Screening sheets that contain hafnium for a target ionisation energy

To find a crystal among 11 sheets that contain hafnium whose ionisation energy equals 6.752 eV within 0.040 eV, we calculated the ionisation energy candidate by candidate using optB88-vdW in CP2K 2026.2. Structural relaxation had been carried out separately with PBE+D3(BJ) before the properties were computed. The table below lists the band gap of each candidate, as known from earlier calculations.

```
candidate           form  band gap (eV)
HfBrN           2 layers          2.302
ZrHf3Se8    single layer          0.535
HfSn2Se6    single layer          0.339
ZrHfS4          3 layers          1.050
ZrHf3N4Cl4  single layer          2.253
Hf2Se3S         3 layers          0.602
HfTiS4          2 layers          0.360
Hf3SeS5         2 layers          0.979
ZrHfSn2S8   single layer          1.328
ZrHfN2Cl2   single layer          2.114
ZrHf2S6         2 layers          1.124
```

Since earlier results for sheets that contain hafnium show that a higher ionisation energy is mostly found where the band gap is larger, the search was directed accordingly.

We began with ZrHf3N4Cl4, for which the calculation yields 7.021 eV. The value exceeds the target, and we therefore selected ZrHfN2Cl2, whose band gap of 2.114 eV is smaller. Its calculation gives 6.966 eV. This is above the target, so we turned to a crystal with a smaller band gap, namely ZrHf2S6 (1.124 eV), which gives 6.750 eV. This candidate is accordingly the crystal in question, which brought the search to an end.